Sought: the pressure at which Ba2CuI2Cl4 (I4/mmm) has a density of states near the Fermi level of 0.218 states/eV per atom, within 0.003 states/eV per atom. Calculated with PBE in the unnamed plane-wave code. Runs are possible only at the following settings: 0, 1, 2, 3 and 4 GPa.

First run at 0 GPa: 0.296 states/eV per atom. The result of the first run, made at an end of the range, is too high. Only settings on one side are left, and 2 GPa comes next, giving 0.226 states/eV per atom.

Right direction, too short a step. The next run, at 4 GPa, gives 0.210 states/eV per atom. Taking the last two runs as a straight line, the target falls at about 3.0 GPa. The closest setting available, 3 GPa, yields 0.217 states/eV per atom. The result is within the tolerance, and the search stops.